We search 12 crystals that contain arsenic for an estimated Vickers hardness of 6.2 GPa, within 0.1 GPa, calculating one candidate after another with LDA in CP2K 2026.2.

The table shows the bulk modulus of every candidate, taken from earlier calculations.

```
candidate	bulk modulus (GPa)
Al4AsP3 (P3m1)	85
In6As5P (P3m1)	61
Al2BAs2P (I-4m2)	94
AlGa2As3 (I-4m2)	74
AlGa4As5 (I-4)	74
Al3GaSb2As2 (Pm)	64
AlIn2Sb2As (P3m1)	53
Al2Ga2SbAs3 (Pm)	69
Al2In2SbAsP2 (Pmm2)	68
Al2SbAs (Pmn2_1)	64
AlGaInAs3 (P3m1)	68
Al4SbAsP2 (P-42m)	75
```

For crystals that contain arsenic, earlier results point to a pattern: when the bulk modulus is higher, the estimated Vickers hardness is mostly higher as well. We choose candidates with that in mind. The first calculation, for Al4AsP3, gives an estimated Vickers hardness of 6.9 GPa. Too high. We move to a lower bulk modulus and take Al4SbAsP2, with 75 GPa, which gives 6.4 GPa. A straight line through the last two results puts the target at a bulk modulus of about 71 GPa. The nearest remaining candidate is Al2Ga2SbAs3, at 69 GPa, and it gives 6.2 GPa. So this crystal is the one we were looking for.